The search covers 9 crystals of four elements and seeks a formation energy of -0.30 eV/atom, within 0.06 eV/atom. Each step is one PBE calculation in CP2K 2026.2. Table: mean nearest-neighbour distance for each candidate, from earlier calculations.

| candidate | mean nearest-neighbour distance (Å) |
|---|---|
| CsLiWO4 (I-4) | 2.021 |
| TaV2BiO10 (P4) | 1.781 |
| Hf2TiNiSi4 (Pm) | 2.476 |
| Zr2HfTiSe8 (I-42m) | 2.594 |
| NbWCN (Pm) | 2.049 |
| LuPb2AsSe6 (P4/mmm) | 2.756 |
| ZnCu2GeSe4 (I-42m) | 2.446 |
| NaScPd6O8 (Pm-3) | 2.109 |
| ZrTiTaV (Pmm2) | 2.802 |

The choice uses a trend from earlier results for crystals of four elements: where the mean nearest-neighbour distance is larger, the formation energy is mostly higher.

1. The search starts with Zr2HfTiSe8, which gives -1.02 eV/atom.
2. Since the value is too low, the next candidate has a larger mean nearest-neighbour distance: ZrTiTaV, with 2.802 Å. Result: 0.14 eV/atom.
3. Linear estimate from the last two results: mean nearest-neighbour distance about 2.723 Å. The nearest remaining candidate, LuPb2AsSe6 at 2.756 Å, gives -0.32 eV/atom.

This is the crystal sought, and the search stops here after three runs.